The task was to find which of 11 crystals that contain selenium had a band gap of 6.190 eV, within 0.200 eV. The band gap was calculated with DD-r2SCANH in the unnamed plane-wave code for one candidate at a time. Before these calculations, the structures were relaxed with HSE06+D3. The known mean atomic mass of each candidate is given below.

```
candidate,structure,mean atomic mass (u)
H2SeC4N,P2_1/c,17.9
Se2C,P4_2/mnm,56.7
H3SeC4,P2_1/c,16.3
Zr3SeS5,R3,57.0
Ga4Se3S,Pm,68.5
Ga4Se3S,Cm,68.5
SeCO,R3m,35.7
Zr3Se5S,R3,77.8
ZrSe2,CdI2 type,83.1
ZrSeS,P1,67.4
H4SeCN2,P-42_1m,15.4
```

The choice of the next candidate followed earlier results for crystals that contain selenium, in which a higher mean atomic mass was mostly accompanied by a smaller band gap.

We started with Ga4Se3S (Cm), which gave 2.483 eV. That was too low, so a crystal with a lower mean atomic mass came next: H2SeC4N, whose mean atomic mass was 17.9 u. It gave 4.838 eV. The value fell short of the target, so the search turned to a crystal with a lower mean atomic mass, H4SeCN2 at 15.4 u. The result was 6.321 eV. That result matched 6.190 eV within the tolerance, so the search stopped after three runs.